Task: find the share of Al replaced by Ga at which Al3SbAs2 (Imm2) has a lattice parameter c of 5.837 Å, within 0.001 Å. The runs use r2SCAN in VASP. We can run the calculation at 0, 16.7, 50, 83.3 and 100 % only.

The calculation at 100 % comes first. It gives 5.820 Å. Run one used an end setting and came out too low. That leaves settings on one side only. Next is 50 %, which gives 5.833 Å.

Right direction, not far enough. We continue to 0 % and get 5.842 Å. Draw a straight line through the last two results. It meets the target near 28 %. So the next run is at 16.7 %, which gives 5.837 Å. That is close enough. The search took four runs.

All runs described above are listed here in order.

```
share replaced (%),c (Å)
100,5.820
50,5.833
0,5.842
16.7,5.837
```